### Control of the lattice parameter b of TiWO5 (Pm) through the pressure

This section finds the pressure that gives TiWO5 (Pm) a lattice parameter b of 3.7331 Å, within 0.0020 Å. All runs used PET-OMat-S as implemented in UPET 0.3.1. Only 0, 2.5, 5 and 7.5 GPa are available as settings for the runs.

The first run, at 0 GPa, gives 3.7723 Å.

It is known that pressure usually shortens the lattice parameters. The result so far was too high, so the next setting was 5 GPa. This gave 3.7468 Å.

A straight line through the last two runs reaches the target at about 7.7 GPa. The nearest available setting is 7.5 GPa, which gives 3.7342 Å.

The result is close enough to 3.7331 Å, so no further runs were needed.